### Identification of a crystal with a given density among crystals of space group P6/mmm

The question considered here is which of 14 crystals of space group P6/mmm has a density of 4.793 g/cm³, within 0.300 g/cm³. The density is calculated for one candidate at a time with PBEsol in VASP.

Each candidate is listed below with its mean atomic mass, a quantity already known:

| candidate | mean atomic mass (u) |
|---|---|
| BaEuAl6Ru4 | 71.29 |
| LaGa2Pt3 | 143.93 |
| KAl9Co2 | 33.32 |
| SrZrRu6Si4 | 74.80 |
| Ta | 180.95 |
| SrCu5 | 67.56 |
| WS2O | 65.99 |
| EuYAl6Ru4 | 67.25 |
| BaTaIr6Si4 | 132.00 |
| Y3ScB8 | 33.18 |
| TaB2 | 67.52 |
| LaMn2Ag3 | 95.40 |
| ScCo3B2 | 40.56 |
| LuRu3Si2 | 89.06 |

For crystals of space group P6/mmm, previous results indicate that the density is mostly higher where the mean atomic mass is higher. The choice of the next candidate is based on this trend.

The first calculation concerns LaGa2Pt3, and the result is 13.312 g/cm³. Since the value is too high, ScCo3B2 is calculated next, its mean atomic mass (40.56 u) being lower. The result is 6.789 g/cm³. As the result exceeds the target, the next candidate should have a lower mean atomic mass. Y3ScB8, with 33.18 u, gives 4.851 g/cm³. Its value lies within the tolerance, and this crystal is accordingly the one that was sought. The search required three runs.